**The minimum direct gap of crystals of space group Cm that contain tellurium: finding a suitable crystal**

Which of 9 crystals of space group Cm that contain tellurium has a minimum direct gap of 0.971 eV, within 0.040 eV? To answer this, we calculate the minimum direct gap of one candidate after another with PBE+D3(BJ) in the unnamed code.

The volume per atom of each candidate is known from earlier calculations and is listed in the following table.

| candidate | volume per atom (Å³) |
|---|---|
| Sc2Bi2Te3Se3 | 28.5 |
| Ga3In3Te4Se2 | 31.0 |
| WTeS | 21.5 |
| Ga2In2TeSe3 | 28.2 |
| Ga6TeSe3S2 | 24.4 |
| In6TeSe2S3 | 28.8 |
| GaSb3Te2Se3S | 27.2 |
| In8TeSe6S | 29.7 |
| Al6TeSe2S3 | 23.9 |

Among crystals of space group Cm that contain tellurium, a larger volume per atom has mostly gone together with a smaller minimum direct gap in earlier results. We use this tendency to choose among the candidates.

Starting with Al6TeSe2S3, we obtain 1.441 eV. This is too high, so a crystal with a larger volume per atom is taken next: GaSb3Te2Se3S, with a volume per atom of 27.2 Å³. It gives 0.478 eV. From a linear estimate based on the last two results, the target should lie at a volume per atom of about 25.5 Å³. The nearest candidate left is Ga6TeSe3S2 (24.4 Å³), which gives 0.888 eV. With these results in hand, the search ends without a match. Taken together with the rule that guided the search, the evidence places the wanted crystal's volume per atom between 23.9 Å³ and 24.4 Å³, yet none of the untried candidates falls in that interval. The closest value found was that of Ga6TeSe3S2, at 0.888 eV.